## Pressure as a control on the mean nearest-neighbour distance of WSnO5 (Pm)

The aim here is to find the pressure at which WSnO5 (Pm) attains a mean nearest-neighbour distance of 1.910 Å, to within 0.001 Å. The mean nearest-neighbour distance is computed with PBE in VASP. It should be kept in mind that the calculations were restricted to 0, 5, 10, 15 and 20 GPa.

The search opens with a run at 20 GPa, which gives 1.882 Å. The current value is too low, and the physics offers a clear guide here: pressure usually brings the atoms closer together. Following this, the search turns to 15 GPa, where the value is 1.893 Å.

A linear estimate from the last two results places the target near 7.3 GPa. We therefore run at 5 GPa, the closest available setting, and obtain 1.905 Å. Fitting a straight line to the last two results gives an estimate of about 0.8 GPa. The nearest available choice is 0 GPa, where the calculation returns 1.910 Å. That result is close enough to the target, so no further runs are needed. In total the search took four runs.